The question addressed was at which share of Sn replaced by Ca the longitudinal speed of sound of SnTe (rock salt) attains 4.2 km/s, within 0.1 km/s. It was answered by LDA calculations performed with SIESTA. Calculations can be performed only at the following settings: 25, 50, 75 and 100 %.

A first calculation was made at 25 %, yielding 3.8 km/s. A value below the target was obtained in the first run, which used a setting at one end of the range. The search is therefore continued on the one remaining side, with 75 %. The result is 4.0 km/s.

As the last step fell short in the correct direction, the next run was performed at 100 %. It gave 4.2 km/s. This lies within the tolerance, and the search is ended.